We vary the pressure for CdS (wurtzite). The goal is a lattice thermal conductivity at 300 K of 12.31 W/(m K), within 0.30 W/(m K). The calculations use PBEsol in Quantum ESPRESSO. Only a fixed set of settings is available. These are 0, 1, 2 and 4 GPa.

At 0 GPa, the first run gives 14.07 W/(m K). The first run was made at an extreme setting. Its result was too high. That leaves only the settings on one side. The next choice is 2 GPa, which gives 10.81 W/(m K). The last two runs give a linear estimate of about 1.1 GPa. The nearest available setting is 1 GPa. There we get 12.46 W/(m K). The value lies within the tolerance. We stop after three runs.